The question is this. Which of 10 crystals that contain aluminium has a band gap of 3.820 eV, within 0.200 eV? The band gap is calculated for one candidate at a time, with PBEsol in GPAW 26.7.0. A prior relaxation with PBE provided the crystal structures. We already know the mean atomic mass of all candidates. It is listed below.

```
candidate	structure	mean atomic mass (u)
YScAl2N4	Cmmm	30.5
AlTlSeS	P4/mmm	85.6
Sc2Al3GaN6	C2/m	27.1
AlGa2P3O12	C2	25.1
BaHfAl2O6	Imm2	46.6
Al3SbAs2	P3m1	58.8
Sc3Al	P6_3/mmc	40.5
YAl2GaO6	R3	30.9
AlGa3As2P2	Pmm2	56.0
Al2PtRh	P4/mmm	88.0
```

For crystals that contain aluminium, earlier results indicate that the mean atomic mass and the band gap tend to move in opposite directions. This informs which candidate to try.

The starting candidate is AlGa3As2P2. The value obtained is 1.067 eV. Too low. We move to a lower mean atomic mass and select AlGa2P3O12, with 25.1 u. There the value is 4.610 eV. A straight line through the last two results puts the target at a mean atomic mass of about 32.0 u. Of the remaining candidates, YAl2GaO6 comes nearest, at 30.9 u. It gives 3.995 eV. The result matches the target of 3.820 eV. This crystal is the one sought.